Using SCAN in VASP, I calculate the ionisation energy of 9 sheets that contain selenium one at a time until one gives 5.135 eV within 0.020 eV. I used structures that had been relaxed beforehand with PBE+D3(BJ).

For each candidate, the band gap is available from earlier calculations:

```
candidate,form,band gap (eV)
Bi2Te2Se,3 layers,0.43
BiSbTeSe2,2 layers,0.66
MoSe2,2 layers,1.24
BiSbTe2Se,2 layers,0.51
As2Se3,4 layers,0.78
Sb2Se3,2 layers,0.86
InSe,"turned 180°, Se over a hollow",1.27
WTeSe,4 layers,0.74
Sb4Te3Se3,2 layers,0.35
```

Among sheets that contain selenium, those with a larger band gap have mostly shown a higher ionisation energy in earlier results. I relied on this when selecting candidates. My first calculation is for InSe and gives 5.847 eV. The result is too high. I move to a smaller band gap and try WTeSe (0.74 eV), which gives 4.201 eV. Too low, so next comes MoSe2 with a larger band gap of 1.24 eV, giving 5.271 eV. To bring the value down, I pick Sb2Se3, with a smaller band gap (0.86 eV), and get 5.124 eV. So this crystal is the one I was looking for, found after four runs.